**Searching crystals of two elements for a given transverse speed of sound**

The question now is which of 14 crystals of two elements has a transverse speed of sound of 1.61 km/s, to within 0.09 km/s. I calculate the transverse speed of sound with PET-MAD-S 1.6 in UPET 0.3.1, one candidate at a time. Earlier calculations give me the volume per atom for each candidate, as follows.

\begin{tabular}{lr}
\hline
candidate & volume per atom (Å³) \\
\hline
Zr5Bi4 (P6\_3/mcm) & 23.9 \\
TeO3 (R-3c) & 11.6 \\
OsS2 (Pa-3) & 15.0 \\
Nb2W3 (Fmmm) & 16.7 \\
SrPt2 (cubic Laves) & 20.0 \\
CdO (zinc blende) & 16.2 \\
Al7Ir (Cmmm) & 14.9 \\
Pt7Sn (Fm-3m) & 15.8 \\
BaAs (P-6m2) & 36.0 \\
InN (wurtzite) & 15.5 \\
Th2Al (I4/mcm) & 28.3 \\
InSb (wurtzite) & 35.0 \\
SrGa2 (P6/mmm) & 25.4 \\
TaC (rock salt) & 11.1 \\
\hline
\end{tabular}

For crystals of two elements, I know from earlier results that the transverse speed of sound mostly falls as the volume per atom rises. Where I need a lower transverse speed of sound, I pick a candidate whose volume per atom is larger.

To begin, I calculate Nb2W3 and obtain a transverse speed of sound of 2.37 km/s.

Too high, then. I move to Zr5Bi4, whose volume per atom is larger at 23.9 Å³, and get 1.99 km/s.

A linear estimate from the last two runs gives a volume per atom of about 31.1 Å³. The closest candidate still available is Th2Al, at 28.3 Å³, and it comes out at 1.59 km/s.

The result lies within the tolerance of the target, which makes this the crystal I wanted.